Target band gap across crystals of space group Pmc2_1

This search looks for a band gap of 0.724 eV, within 0.030 eV, among 9 crystals of space group Pmc2_1, calculating one candidate at a time with r2SCAN+rVV10 in VASP. The mean atomic mass is already known for every candidate:

| candidate | mean atomic mass (u) |
|---|---|
| GeSnTeSe | 99.5 |
| Ge2SeS | 64.1 |
| GeSnSe2 | 87.3 |
| Te | 127.6 |
| W2TeS3 | 98.6 |
| Sn2SeS | 87.1 |
| Ge4Te3Se | 94.0 |
| Ge2TeSe | 88.0 |
| SrPbO2 | 81.7 |

Among crystals of space group Pmc2_1, earlier results link a higher mean atomic mass to a smaller band gap in most cases. The search uses this.

The search starts with GeSnTeSe, which gives 0.559 eV. The value falls short of the target, which points to a lower mean atomic mass. Ge4Te3Se, with 94.0 u, gives 0.484 eV. For Ge4Te3Se, the result moved away from the target. The mean atomic mass is only a rough guide, and another candidate comes next. A lower mean atomic mass should raise the result, so Sn2SeS (87.1 u) follows and gives 0.738 eV. This is the crystal the search was looking for.